**Fermi velocity of CrWN2 (P-6m2) as a function of biaxial strain in the (0001) plane**

At what biaxial strain in the (0001) plane does the Fermi velocity of CrWN2 (P-6m2) come to 3.10 ×10⁵ m/s, within 0.03 ×10⁵ m/s? Calculations with revPBE in SIESTA answer this. The crystal structures were relaxed beforehand with PBEsol. Values exist only at -1.5, -1, -0.5 and 0 %, with no intermediate settings.

The first run, at 0 %, gives 2.66 ×10⁵ m/s. With the first run at the end of the range already too low, the remaining candidates lie on one side. Of these, -0.5 % comes next and gives 2.90 ×10⁵ m/s. A straight line through the last two runs reaches the target at about -0.92 %, and the nearest available setting, -1 %, gives 3.10 ×10⁵ m/s. As this lies within the tolerance, no further runs are needed. The search took three runs.